At which biaxial strain in the (0001) plane does the maximum zone-centre phonon frequency without LO shift of Cd2SeS (P-6m2) reach 210 cm⁻¹? We allow a tolerance of 1 cm⁻¹ and find the answer with r2SCAN calculations in GPAW 26.7.0. It helps to know from the start that runs are possible only at -1.2, 0, +1.2 and +2.4 % and at no setting in between.

We begin at 0 %. This first run gives 220 cm⁻¹. The result is higher than we want, but one run cannot tell us the direction to take. We therefore make a second run at +2.4 %, which gives 210 cm⁻¹. That result lies within the tolerance, and we can stop here. The search took two runs.